We searched 8 crystals that contain lithium for one with a density of 4.2 g/cm³, within 0.2 g/cm³, calculating the density of each candidate in turn with PBE in VASP.

The known mean atomic mass of each candidate is given below.

```json
[
  {"candidate": "Li3O", "structure": "Fdd2", "mean atomic mass (u)": 9},
  {"candidate": "Li3Ge4N", "structure": "I4/mmm", "mean atomic mass (u)": 41},
  {"candidate": "LiH5", "structure": "P3m1", "mean atomic mass (u)": 2},
  {"candidate": "Li2ZnO2", "structure": "P-1", "mean atomic mass (u)": 22},
  {"candidate": "LiMo", "structure": "WC type", "mean atomic mass (u)": 51},
  {"candidate": "LiTmH4", "structure": "R-3m", "mean atomic mass (u)": 30},
  {"candidate": "LiTmH4", "structure": "Immm", "mean atomic mass (u)": 30},
  {"candidate": "BaLi2S2", "structure": "P2_1/m", "mean atomic mass (u)": 43}
]
```

Earlier results for crystals that contain lithium showed that those with a higher mean atomic mass mostly had a higher density, and this guided the choice of candidates.

1. We started with LiH5, which gave 0.6 g/cm³.
2. Because the last result was too low, LiTmH4 (R-3m), with a higher mean atomic mass of 30 u, was calculated next and gave 5.5 g/cm³.
3. From the last two results, a linear estimate pointed to a mean atomic mass of about 23 u. Among the remaining candidates, Li2ZnO2 was closest, with 22 u, and its result was 4.1 g/cm³.

This was the crystal we had been looking for, and the search ended there.